Setting the maximum zone-centre phonon frequency without LO shift of Ag5Sn (R32) by varying the biaxial strain in the (10-10) plane

The aim is the biaxial strain in the (10-10) plane at which Ag5Sn (R32) has a maximum zone-centre phonon frequency without LO shift of 157.7 cm⁻¹, to within 1.0 cm⁻¹. Calculations use PBEsol in the unnamed code. The available settings are 0, +1.2, +2.4 and +3.6 %. No other setting can be run.

A first run at 0 % yields 166.3 cm⁻¹. The first run used the setting at one end of the range, and its result was too high. Only settings on one side remain, so the next run used +2.4 %, which gave 148.5 cm⁻¹. By a straight line through the last two runs, the target lies at about +1.2 %. Taking the nearest setting, +1.2 %, the result is 157.6 cm⁻¹. That result is within the tolerance, and the search stops after three runs.

For reference, the runs described so far are listed below in the order of their execution.

| strain (%) | max. phonon at Γ, no LO shift (cm⁻¹) |
|---|---|
| 0 | 166.3 |
| 2.4 | 148.5 |
| 1.2 | 157.6 |